## Screening crystals that contain gallium by effective hole mass

Among 14 crystals that contain gallium, we want one whose effective hole mass is 0.08 mₑ, within 0.02 mₑ. The effective hole mass comes from mBJ calculations in VASP, one crystal at a time. We did not relax the structures with the same method. The relaxation was done before, with r2SCAN. Here is the band gap for each candidate, taken from earlier calculations.

```
candidate,structure,band gap (eV)
GaIn4Sb5,I-4,0.370
Ga3InSb4,P-43m,0.504
AlGaIn2Sb4,P-4m2,0.719
Al2GaIn3Sb6,P31m,0.693
GaAlP2,Cm,2.454
GaIn3Hg2Se8,C2,1.612
Ga2CdSe4,I-4,2.553
Sc2AlGaSe6,Cm,0.854
AlGaInSb3,P3m1,0.485
Y2ScGaN4,R-3m,1.516
Ga2BSbAs2,P3m1,1.321
Al2Ga2SbAs2P,Aem2,1.432
Ga2CdS4,I-4,3.526
Al3GaIn2Sb5As,Cm,0.895
```

For crystals that contain gallium, earlier results show that a larger band gap mostly goes with a larger effective hole mass. We use this to pick the next candidate.

We start with Al3GaIn2Sb5As. Its effective hole mass comes out as 0.16 mₑ.

This is too high. So we pick a crystal with a smaller band gap: Al2GaIn3Sb6, with 0.693 eV. It gives 0.15 mₑ.

The result is too high. Next comes a crystal with a smaller band gap. We take AlGaInSb3 (0.485 eV) and get 0.13 mₑ.

Too high. We move to a smaller band gap and choose GaIn4Sb5, whose band gap is 0.370 eV. The result is 0.06 mₑ.

This is the crystal we were looking for.